### Finding the pressure at which SrTi2SnO6 (P4/mmm) has the desired mean nearest-neighbour distance

Calculations with PET-OMat-S, run in UPET, are used to find the pressure that gives SrTi2SnO6 (P4/mmm) a mean nearest-neighbour distance of 2.134 Å within 0.001 Å. Only the settings 0, 1.5, 3 and 4.5 GPa are available for runs.

The search begins at 4.5 GPa, with a result of 2.117 Å. As pressure usually brings the atoms closer together, and the present result is too low, the setting 3 GPa lies on the appropriate side. Its run gives 2.122 Å.

Drawing a straight line through the last two results places the target at about -0.6 GPa. The run is made at 0 GPa, the nearest setting, and gives 2.134 Å. This value meets the tolerance, and no further runs are needed.